The elastic constant C12 of 12 crystals of space group R3 is calculated one by one with MACE-MPA-0+D3(BJ) (MACE) until one reaches 40.8 GPa within 5.0 GPa.

Earlier calculations give the following formation energy for the candidates.

| candidate | formation energy (eV/atom) |
|---|---|
| ScGa3O6 | −2.4727 |
| Cr2SiGeTe6 | −0.1824 |
| KLiTaNbO6 | −2.7235 |
| Ce2CdSnO6 | −2.5704 |
| NaLiTaNbS6 | −0.9939 |
| Ti2AlCuO6 | −2.7330 |
| LaScAl2O6 | −3.4874 |
| ScIn3O6 | −2.2745 |
| HfZn2GeO6 | −2.2486 |
| Zr3Si3N8 | −1.1703 |
| TiPbBi2O6 | −1.8964 |
| ScAl3O6 | −3.3424 |

Guide for the search: in earlier results for crystals of space group R3, elastic constant C12 mostly falls as formation energy rises, a higher formation energy going with a lower elastic constant C12. Run 1, Ti2AlCuO6: elastic constant C12 189.2 GPa. Too high, so the search moves to a higher formation energy. Cr2SiGeTe6, with −0.1824 eV/atom, gives 31.5 GPa. To bring the result up, NaLiTaNbS6 is calculated next, with a lower formation energy of −0.9939 eV/atom. It gives 44.2 GPa. That meets the target of 40.8 GPa, so this crystal is the one looked for. Stopped after three runs.